Using PBEsol in VASP 6.6.1, I searched for the share of O replaced by S at which LiNbO2 (P6_3/mmc) has a density of 4.53 g/cm³, to within 0.04 g/cm³. The available runs cover 0, 12.5, 50, 87.5 and 100 % and nothing in between.

The first run, at 12.5 %, gives 5.50 g/cm³. The value is too high. With a single run I cannot tell the direction, so I make a second run at 50 %, which gives 4.75 g/cm³.

The value moved toward the target but not enough, so I try 87.5 %, further along. It gives 4.51 g/cm³. With 4.51 g/cm³ at 87.5 %, the target is met after three runs.

The table below gives every run, in the order in which I ran them.

```
share replaced (%)  density (g/cm³)
12.5                           5.50
50                             4.75
87.5                           4.51
```